Finding the thickness of a film with (11-20) faces that gives NbN (WC type) a target density of states near the Fermi level

The question here is which thickness of a film with (11-20) faces brings the density of states near the Fermi level of NbN (WC type) to 0.554 states/eV per atom within 0.004 states/eV per atom, and we address it with PBE in CP2K. Only the settings 4.4, 5.9, 7.4 and 8.9 Å were available for the calculations, and any answer must be drawn from them.

A first calculation at 4.4 Å gives 0.880 states/eV per atom. With the first run at a limit of the range and its value too high, the search could move in one direction only. It turned next to 7.4 Å, and the result was 0.557 states/eV per atom. The value is therefore acceptable, and the search concludes after two runs in total.